Finding a crystal with a wanted minimum direct gap among crystals of three elements

Which of the 10 crystals of three elements reaches a minimum direct gap of 1.2 eV, within 0.2 eV? We answer this by calculating candidates one at a time with HSE06+D3 in VASP 6.6.1.

For each candidate we already know the mean atomic mass, as shown below.

| candidate | mean atomic mass (u) |
|---|---|
| C4S3Cl4 (P-1) | 26 |
| NbAlF8 (Amm2) | 27 |
| P2Te2S (R-3m) | 70 |
| Al2TeSe (P-6m2) | 65 |
| Sb2TeSe2 (R3m) | 106 |
| H3C4S (P2_1/c) | 10 |
| ScSiS3 (P-31m) | 34 |
| NbInF8 (Amm2) | 36 |
| InSiTe3 (P-31m) | 105 |
| Cu2SnCl6 (R-3) | 51 |

Within crystals of three elements, earlier results link a higher mean atomic mass to a smaller minimum direct gap in most cases. This relation shapes the choice of candidates.

Our first calculation was for Cu2SnCl6. Its minimum direct gap is 2.3 eV. Since the value is too high, we picked Al2TeSe, which has a higher mean atomic mass of 65 u. The result is 2.1 eV. Too high. We therefore moved to a higher mean atomic mass and took P2Te2S, with 70 u. It yields 1.1 eV. The result lies close enough to 1.2 eV, which makes this crystal the one we wanted. The search ended after three runs.